### MgCuAg (Imma): matching a target uniaxial stress by varying the strain along [010] under uniaxial stress

The task was to set the strain along [010] under uniaxial stress so that MgCuAg (Imma) had a uniaxial stress of -1.83 GPa, within 0.20 GPa. Calculations with PBEsol in GPAW 26.7.0 answered it. We could run the calculations at -2, -1, +1 and +2 % and at no other settings.

The first run was at -1 %. It gave -0.82 GPa. So far the result was too high. It is known that more stretching needs more tensile stress. That pointed to -2 % as the next setting. The run gave -1.70 GPa. That met the tolerance. The search was over after two runs.